Target: a density of 8.48 g/cm³ (tolerance 0.01 g/cm³) for MoAs (Pnma), to be reached by adjusting the biaxial strain in the (001) plane. Method CHGNet 0.3.0, code the chgnet package. The choice of setting is restricted to -2, -1, 0, +1 and +2 %.

Starting at 0 % gives 8.57 g/cm³. Stretching a crystal usually lowers its density. With the value too high, +2 % is the next setting, and it yields 8.45 g/cm³. The target lies between the results at 0 % and +2 %, so the next run is at +1 %. It gives 8.50 g/cm³. The search ends without a match. Interpolating linearly between +1 % and +2 % puts 8.48 g/cm³ near +1.4 %, but no available setting lies there. +1 % comes closest, at 8.50 g/cm³.